# GaIn3N4 (Pm): strain normal to the plane against biaxial strain in the (001) plane

The strain normal to the plane of GaIn3N4 (Pm) should come to -1.15 %, within 0.10 %. Runs with PBE in Quantum ESPRESSO 7.5 search for the biaxial strain in the (001) plane that gives it. The only available settings are -1.5, -0.75, +0.75 and +1.5 %.

First run at -0.75 %: 0.63 %. The current result is too high. This points to +0.75 %, because a crystal that is stretched in a plane usually gets thinner across it, and the run at +0.75 % gives -0.58 %. The linear estimate from the last two runs is about +1.46 %, so the next run is at +1.5 %, the nearest setting: -1.15 %. The target, -1.15 %, is reached within tolerance, so the search ends here after three runs.

For reference, here are all runs described above, in the order they were made:

```
strain (%)  normal strain (%)
-0.75                    0.63
0.75                    -0.58
1.5                     -1.15
```